**Search over biaxial strain in the (100) plane for a set volume per atom of MnCu2Sn (Cmcm)**

Search for the biaxial strain in the (100) plane that brings the volume per atom of MnCu2Sn (Cmcm) to 14.889 Å³, within 0.010 Å³, using PET-OMat-S calculations in UPET 0.3.1. We are restricted to -2.25, -1.5, -0.75 and 0 %. Any other setting cannot be run.

The first calculation, at 0 %, comes out at 14.981 Å³. −1.5 % next, because the value is too high and stretching a crystal usually gives it more volume. Result: 14.797 Å³.

Drawing a straight line through the last two points puts the target near −0.75 %. The closest setting on offer is −0.75 %. Result: 14.886 Å³. That meets the target of 14.889 Å³ within tolerance. No further runs needed.